At which share of O replaced by Ge does the refractive index at 193 nm of SnO2 (rutile) come to 2.314, within 0.040? I answered this with calculations using r2SCAN in VASP. Only 0, 6.25, 12.5 and 25 % can be used as settings.

The first run, at 6.25 %, gives 2.222. The first result lies below the target. To find out which way to go, I made a second run at 0 % and obtained 2.338. This is within the tolerance of the target, so I stopped the search here.